Search over strain along [0001] under uniaxial stress for a target transverse strain in CrSi2 (P6_422)

We looked for the strain along [0001] under uniaxial stress at which CrSi2 (P6_422) has a transverse strain of −0.504 %, to within 0.050 %, using LDA in GPAW 26.7.0. Runs were only possible at -2.4, -1.2, +1.2 and +2.4 %.

We started at −1.2 %, which gave 0.277 %. Because a crystal that is stretched in one direction usually shrinks across it and the last result was too high, the next setting followed directly: +1.2 %. Its run gave −0.266 %. Drawing a straight line through the last two results put the target near +2.3 %. The closest setting we could use was +2.4 %. It gave −0.516 %. It lay within the tolerance, and the search stopped there.